### Adjusting the pressure to reach a set Fermi velocity in GaSb (I-4m2)

The pressure at which the Fermi velocity of GaSb (I-4m2) attains 12.337 ×10⁵ m/s, within 0.010 ×10⁵ m/s, was located by means of PBEsol calculations in Quantum ESPRESSO 7.5. Runs are available at 0, 0.5, 1 and 1.5 GPa and at no other settings.

At 1 GPa, the initial run gave a value of 12.406 ×10⁵ m/s.

The result lies above the target. To establish the trend, a second point was calculated at 1.5 GPa, giving 12.473 ×10⁵ m/s.

A linear estimate based on the last two runs places the target near 0.49 GPa. We therefore calculated at 0.5 GPa, the closest available setting, and obtained 12.337 ×10⁵ m/s.

The result is within the tolerance, and no further runs were needed. In total the search took three runs.